# Share of Te replaced by S as a control on the volume per atom of TiTe2 (R3m)

Using rVV10 in the unnamed code, we look for the share of Te replaced by S that brings the volume per atom of TiTe2 (R3m) to 22.476 Å³, allowing a tolerance of 0.600 Å³. Calculations are available only at the following settings: 0, 33.3, 50, 83.3 and 100 %.

The search opens with a run at 50 %, which gives 24.396 Å³. Being above the target, this result calls for a second run to fix the direction. At 0 %, the value is 28.461 Å³.

Fitting a straight line to the last two results gives an estimate of about 74 %. The nearest available choice is 83.3 %, where the calculation returns 21.203 Å³. It is not possible to reach 22.476 Å³ within the tolerance with the available settings. The two neighbouring settings 50 % and 83.3 % give results on either side of it, the closer being 83.3 % at 21.203 Å³. Taking a straight line between them, the target would correspond to about 70 %.